### Screening crystals of space group I4/mmm by their density of states near the Fermi level

Here is our question. Which of 11 crystals of space group I4/mmm has a density of states near the Fermi level of 0.83 states/eV per atom, within 0.05 states/eV per atom? We calculate the density of states near the Fermi level for one candidate at a time, using mBEEF in VASP. Here is a table of the mean nearest-neighbour distance for all candidates. The values come from earlier calculations.

| candidate | mean nearest-neighbour distance (Å) |
|---|---|
| Ti2Ta3 | 2.7854 |
| Ta3Nb2 | 2.8250 |
| Ti2RuMo2 | 2.6486 |
| TiAl3 | 2.7001 |
| InAu2 | 2.7789 |
| Ti3VC4 | 2.1259 |
| Ta3W2 | 2.7473 |
| Al3W | 2.6837 |
| La2CuO4 | 2.2074 |
| TaAl3 | 2.6969 |
| AlAu2 | 2.7106 |

We can use earlier results for crystals of space group I4/mmm. In these, a larger mean nearest-neighbour distance usually comes with a higher density of states near the Fermi level. So the mean nearest-neighbour distance helps us choose.

First we calculate TiAl3. The result is 0.43 states/eV per atom. The result is below what we want. We turn to Ta3Nb2, which has a larger mean nearest-neighbour distance of 2.8250 Å. Its calculation gives 1.42 states/eV per atom. A straight line through the last two results puts the target at a mean nearest-neighbour distance of about 2.7506 Å. Of the remaining candidates, Ta3W2 comes nearest (2.7473 Å), and it gives 0.82 states/eV per atom. Here we have found the crystal we were looking for. No more candidates need checking.